## Screening of crystals that contain cobalt with respect to density

A crystal with a density of 7.005 g/cm³, within 0.300 g/cm³, was searched for among 13 crystals that contain cobalt. To this end, the density was computed with MACE, using MACE-MPA-0, for one candidate at a time.

The table below summarizes the mean atomic mass of the candidates, which was known prior to the search.

<table>
<tr><th>candidate</th><th>structure</th><th>mean atomic mass (u)</th></tr>
<tr><td>CoPdRuSi6</td><td>I4mm</td><td>48.3</td></tr>
<tr><td>Hf2CoPt3Si4</td><td>P-4m2</td><td>111.3</td></tr>
<tr><td>Al2Co2Cu</td><td>P3m1</td><td>47.1</td></tr>
<tr><td>Co3W</td><td>P6_3/mmc</td><td>90.2</td></tr>
<tr><td>CoCuSiGe</td><td>Pm</td><td>55.8</td></tr>
<tr><td>CoPdGe</td><td>P3m1</td><td>79.3</td></tr>
<tr><td>Al2Fe2Co</td><td>C2/m</td><td>44.9</td></tr>
<tr><td>Zr12AlInCo2Sb2</td><td>P-6</td><td>88.8</td></tr>
<tr><td>ScCo6Ge6</td><td>P6/mmm</td><td>64.2</td></tr>
<tr><td>NbCo6Si3Ge3</td><td>P6mm</td><td>57.6</td></tr>
<tr><td>Ti2Co3Pt2Ir</td><td>C2/m</td><td>106.9</td></tr>
<tr><td>CoMoSi4</td><td>R-3m</td><td>44.5</td></tr>
<tr><td>Mn3Ga2Co6Si</td><td>I4/mmm</td><td>57.2</td></tr>
</table>

For crystals that contain cobalt, earlier results indicate that the density is mostly higher when the mean atomic mass is higher. This relation was applied in selecting the candidates. The first candidate was CoMoSi4, for which a density of 5.265 g/cm³ was obtained. As the value was too low, NbCo6Si3Ge3 was taken next because of its higher mean atomic mass of 57.6 u. A value of 7.701 g/cm³ was obtained. Fitting a straight line to the last two results pointed to a mean atomic mass of about 53.9 u. Next was CoCuSiGe, with 55.8 u, the nearest available. Result: 6.987 g/cm³. Agreement within the tolerance was thereby obtained, and the search among the crystals was ended after three runs.